Selection of a crystal with a specified minimum direct gap from crystals that contain bismuth

The aim was to identify, among 10 crystals that contain bismuth, a crystal whose minimum direct gap equals 0.417 eV to within 0.100 eV. Calculations at the r2SCAN+D3(BJ) level were run with GPAW 26.7.0 for one candidate at a time. Prior to these calculations, the structures were relaxed with PBE+D3(BJ).

For all candidates, the mean atomic mass was known beforehand. The values are given below.

| candidate | mean atomic mass (u) |
|---|---|
| AgBiO2 (P4mm) | 87 |
| BiSbTeSe2 (R3m) | 123 |
| Bi2Te3 (R-3m) | 160 |
| BiSbTe3 (R3m) | 143 |
| Cu2BiSbS4 (P2_1/m) | 73 |
| BiBrO (P4/nmm) | 102 |
| Bi2S3 (R-3m) | 103 |
| Bi2Se3 (R-3m) | 131 |
| BiI3 (R-3) | 147 |
| Bi2Te2Se (R-3m) | 150 |

In earlier results for crystals that contain bismuth, candidates with a higher mean atomic mass mostly showed a smaller minimum direct gap. The search is directed accordingly.

For Cu2BiSbS4, calculated first, the result was 1.071 eV. The value exceeds the target. Accordingly, AgBiO2, whose mean atomic mass is higher at 87 u, was calculated next and yielded 0.714 eV. A linear estimate from the last two results placed the target at a mean atomic mass of about 99 u. The nearest candidate left was BiBrO (102 u), which gave 2.744 eV. The result for BiBrO moved away from the target, contrary to the rule of thumb. The mean atomic mass is therefore not the only factor, and the search was continued. Since the last result was too high, a candidate with a higher mean atomic mass was taken. For Bi2Te3 (160 u), 0.456 eV was obtained. This crystal is therefore the one that was sought, and the search is ended.